So, for Al2InN3 (Cmc2_1): which share of Al replaced by Ga brings its electronic permittivity to 6.39, to within 0.04? We'll work it out with PBEsol, using the unnamed code. We can only run it at 0, 25, 50 and 75 %, so those are the settings to pick from.

First try: 25 %, which gives 5.76. The value is below the target, but one run doesn't tell us which way to move. At 50 % we get 6.03. From a straight line through the last two runs, the target should be around 83 %. We run at 75 %, the nearest available setting, and get 6.38. That's within the tolerance of the target, so we can stop here.

The table below lists every run described so far, in the order it was made.

| share replaced (%) | electronic relative permittivity |
|---|---|
| 25 | 5.76 |
| 50 | 6.03 |
| 75 | 6.38 |